This search looked for the biaxial strain in the (001) plane that gave SiO2 (C2/c) a band gap of 5.497 eV, within 0.010 eV. The band gap was calculated with PBEsol, using VASP 6.6.1. Runs were possible only at the settings 0, +0.75, +1.5 and +2.25 %, so the calculations were limited to these values.

I started at 0 %, which gave 5.563 eV.

The value from the first run was too high, and that run had been made at one end of the range of settings. This left only settings on one side, and of these +0.75 % was run next, giving 5.497 eV. This was within the tolerance of the target, so the search ended.